Which of 11 crystals of space group Pmmm has a maximum zone-centre phonon frequency without LO shift within 2.0 cm⁻¹ of 245.3 cm⁻¹? Candidates are calculated one by one with PET-OMat-S in UPET 0.3.1. Known values of mean atomic mass for all candidates are listed here.

```
candidate   mean atomic mass (u)
Ni3Au                      93.26
TaNbMo2                   116.44
TaRu2W                    141.73
FeCoCuPd                   71.19
Al4NiCu2Pt                 61.10
MnNi2Pt                    91.85
CoNiPdPt                  104.78
TiCu2Mo                    67.73
Fe2CoNi                    57.33
MnFeNi5Pt                  74.92
CoNiPdRu                   81.28
```

The candidates are crystals of space group Pmmm. For such crystals of space group Pmmm, earlier results link a higher mean atomic mass with a lower maximum zone-centre phonon frequency without LO shift in most cases. The choice relies on this link.

The first calculation, for Al4NiCu2Pt, yields a maximum zone-centre phonon frequency without LO shift of 369.2 cm⁻¹. Above target. Next is TaRu2W, chosen for its higher mean atomic mass (141.73 u), with the result 206.8 cm⁻¹. Fitting a straight line to the last two points gives a target mean atomic mass near 122.62 u. TaNbMo2, with 116.44 u, is the nearest candidate left and gives 246.2 cm⁻¹. With this result the target of 245.3 cm⁻¹ is met, and the search stops after three runs.